**Finding the biaxial strain in the (001) plane that gives SrLaCuO4 (Cmmm) a target density**

We determine the biaxial strain in the (001) plane at which SrLaCuO4 (Cmmm) has a density of 6.42 g/cm³. The tolerance is 0.01 g/cm³. Calculations use PET-OMAD-S as implemented in UPET. Calculations are available only at -2.4, -1.6, -0.8 and 0 %.

The initial setting is −0.8 %. It yields 6.47 g/cm³. The result to date is too high. The next step follows from the fact that stretching a crystal usually lowers its density. Setting 0 % gives 6.43 g/cm³. This is within the tolerance, so no further run is needed.